Calculations with PET-MAD-S 1.6, run in UPET, are used here to find the biaxial strain in the (100) plane that brings the mean nearest-neighbour distance of VZn2Al (P4/mmm) to 2.6508 Å within 0.0005 Å. Here the choice is restricted: a run can be set up at -3, -2, -1 and 0 %, but nowhere else.

The first run, at 0 %, gives 2.6520 Å. The result so far is too high, and physics points the way: stretching a crystal usually moves its atoms apart. Moving accordingly to −1 % gives 2.6507 Å. That is within the tolerance, so the search ends after two runs.